Here the question is which of 11 crystals that contain selenium gives an elastic constant C44 of 16 GPa. A deviation of 1 GPa is allowed. The elastic constant C44 is calculated candidate by candidate, using Stillinger-Weber in LAMMPS.

For each candidate, the volume per atom has already been calculated. The values are collected below.

```
candidate	structure	volume per atom (Å³)
ZnCd3SeS3	P3m1	24.32
Cd4Hg2Se5S	P3m1	27.34
Zn5HgSe6	P3m1	23.60
Cd4Te3Se	P-43m	32.33
ZnSe	wurtzite	22.77
Zn3Hg2Se3S2	R3m	23.67
Cd2Hg6Te6SeS	R3m	31.82
CdHg4Te4Se	R3m	32.59
Hg5Te4Se	R3m	32.53
Hg4Te2SeS	P3m1	29.91
Zn4Te3Se	R3m	26.93
```

For crystals that contain selenium, earlier results link two properties. When the volume per atom is larger, the elastic constant C44 is mostly lower. The search follows this trend. First comes Zn4Te3Se. Its result is 24 GPa. Too high. The next candidate needs a larger volume per atom. That is Cd2Hg6Te6SeS, at 31.82 Å³. Its result is 16 GPa. That is close enough to 16 GPa. So this crystal is the answer. It took two runs.